**Dependence of the lattice parameter c of ZrTiN2 (P4/mmm) on the pressure**

At what pressure does the lattice parameter c of ZrTiN2 (P4/mmm) come to 4.3935 Å, within 0.0010 Å? To find out, calculations were run with PBEsol in VASP. Calculations are available only at the settings 0, 1.5, 3 and 6 GPa.

Starting at 1.5 GPa, the calculation produces 4.3867 Å.

The value so far is too low. Since pressure usually shortens the lattice parameters, the next run used 0 GPa, which gave 4.3941 Å.

This is close enough to the target of 4.3935 Å, and the search stops.

Between the runs, an interpolated estimate gives about 0.12 GPa as the setting for exactly 4.3935 Å.